Our target is an elastic constant C11 of 46.98 GPa, with a tolerance of 5.00 GPa, somewhere among 10 crystals that contain calcium. We calculate the candidates one by one with PET-MAD-S 1.6 in UPET. The table below lists the volume per atom of every candidate, as known from earlier calculations.

```
candidate,volume per atom (Å³)
Ca4Li2CdAg (R-3m),27.646
CaSnO3 (cubic perovskite),12.978
CaCd2As2 (P-3m1),24.211
K2CaIN (P4/mmm),30.241
Ca2MgF6 (P-3m1),12.301
Ca3Ag3As2P (P-62m),20.878
CaBi3 (Cu3Au type),30.632
Ca2Cu2AsP (P-6m2),19.075
CaCu2 (I4/mmm),17.930
Ca3Ag3SbP2 (P-62m),21.612
```

The search is guided by a trend seen in earlier results for crystals that contain calcium. Those with a larger volume per atom mostly have a lower elastic constant C11.

The search begins with Ca3Ag3SbP2, whose elastic constant C11 is 108.12 GPa. The result is above the target. We move to a crystal with a larger volume per atom, CaCd2As2 at 24.211 Å³, and obtain 101.61 GPa. Since the value is too high, we pick Ca4Li2CdAg, whose volume per atom is larger at 27.646 Å³. The calculation gives 50.63 GPa. Its result is within the tolerance, so the search stops here with this crystal as the answer.